This search looks for the biaxial strain in the (001) plane at which the Fermi velocity of TaRuWMo (F-43m) equals 4.234 ×10⁵ m/s within 0.020 ×10⁵ m/s. Each run is an LAK calculation in VASP. The geometries come from a prior relaxation carried out with PBEsol. In this workflow I am limited to the settings 0, +1, +2 and +3 %.

The first run, at 0 %, gives 4.316 ×10⁵ m/s. Because the first run, at the end of the range, gave a value that was too high, I could only move in one direction. I chose +2 % and obtained 4.112 ×10⁵ m/s. The straight line through the last two results crosses the target at about +0.8 %. At the nearest setting, +1 %, I get 4.223 ×10⁵ m/s. That is within the tolerance, so the search stops here.